The question here is which of 9 crystals that contain selenium has a density of 4.338 g/cm³, within 0.100 g/cm³. The density is calculated one candidate at a time with PBE+D3(BJ) in VASP.

The following table gives the mean atomic mass of all candidates, which is known beforehand.

| candidate | structure | mean atomic mass (u) |
|---|---|---|
| SeBr4 | P2_12_12_1 | 79.72 |
| Sc2Sb2Te5Se | R3m | 105.04 |
| Pt3Se5S | Cm | 112.46 |
| GeSn3Se8 | P-3m1 | 88.38 |
| MgZnSeS | P3m1 | 50.18 |
| TaMo3Te3Se5 | Pm | 103.87 |
| ScAuSe2 | P3m1 | 99.97 |
| TiTeSe | Pm | 84.81 |
| YNbSe4 | P-6m2 | 82.95 |

Previous results for crystals that contain selenium indicate that the density is mostly higher where the mean atomic mass is higher. This relation guided the search.

1. Sc2Sb2Te5Se is calculated first, with a result of 6.054 g/cm³.
2. The result lies above the target, so TiTeSe is tried next, as its mean atomic mass is lower (84.81 u). It gives 5.987 g/cm³.
3. This is too high, so the next candidate has a lower mean atomic mass: SeBr4, with 79.72 u. It gives 4.296 g/cm³.

This result is close enough to the target of 4.338 g/cm³, so the search ends with this crystal after three runs.